Setting the film height of Sb4Te3Se3 (single layer) through the biaxial strain in its plane

Take Sb4Te3Se3 (single layer). We change its biaxial strain in its plane until the film height is 7.074 Å, within 0.030 Å. The calculations are CHGNet 0.3.0, done in the chgnet package. The catch is that runs exist for 0, +1.5, +3 and +4.5 % and for nothing in between.

Start with +4.5 %. The value comes out at 6.526 Å. At the extreme setting used first, the computed value is too low. The remaining settings lie on a single side, and +3 % is taken next. It gives 6.726 Å.

Draw a straight line through the last two runs. It hits the target at about +0.4 %. The nearest setting we can use is 0 %, and it gives 7.074 Å. This is close enough to 7.074 Å. We are done, after three runs.

The table below lists every run described so far. They appear in the order in which they were done.

```
strain (%)  height (Å)
4.5              6.526
3                6.726
0                7.074
```